Which of 13 crystals that contain arsenic has an estimated Vickers hardness of 4.95 GPa, within 0.10 GPa? We calculate the estimated Vickers hardness one candidate at a time with PET-OMat-S in UPET. Known values of the formation energy, from earlier calculations, are as follows:

| candidate | formation energy (eV/atom) |
|---|---|
| Al3Ga2In3As2P6 (P1) | -0.3936 |
| Al2SbAs (Pca2_1) | -0.2960 |
| In4SbAs3 (Amm2) | -0.1887 |
| In3SbAsP (Cm) | -0.1561 |
| Al4As3P (P-43m) | -0.5128 |
| AlIn5Sb3As3 (P3m1) | -0.1604 |
| AlGaSbAs (Cm) | -0.2551 |
| AlGa2In3As6 (P1) | -0.2956 |
| Ga2InSbAs2 (Imm2) | -0.2105 |
| Al2Ga4As3P3 (Pm) | -0.4249 |
| AlGa3In4As4P4 (P1) | -0.3044 |
| In5Sb2As2P (R3m) | -0.1510 |
| Al4SbAs2P (Pmm2) | -0.3993 |

For crystals that contain arsenic, earlier results link a higher formation energy to a lower estimated Vickers hardness in most cases. Candidates are picked with this in mind.

Starting with Al4SbAs2P, we obtain 5.73 GPa. This is too high, so the next candidate has a higher formation energy: AlGa3In4As4P4, with -0.3044 eV/atom. It gives 5.17 GPa. The straight line through the last two results reaches the target at a formation energy of about -0.2671 eV/atom. Next is AlGaSbAs, whose formation energy of -0.2551 eV/atom is nearest, and the result is 4.85 GPa. The result is close enough to 4.95 GPa, and this crystal completes the search.